For Nb2C (Pnma), we search for the strain along [010] under uniaxial stress that gives a transverse strain of 0.519 % within 0.050 %. The runs use MACE-MPA-0 in MACE. Calculations are available only at -1.6, -0.8, +0.8 and +1.6 %.

A first run at +1.6 % yields -0.526 %. The current result is too low. It is known that a crystal that is stretched in one direction usually shrinks across it. The search therefore moves to -0.8 %, which gives 0.269 %.

A linear estimate from the last two runs gives about -1.55 %. We run at -1.6 %, the closest setting, and obtain 0.545 %. The target is reached within the tolerance. In total, three runs were made.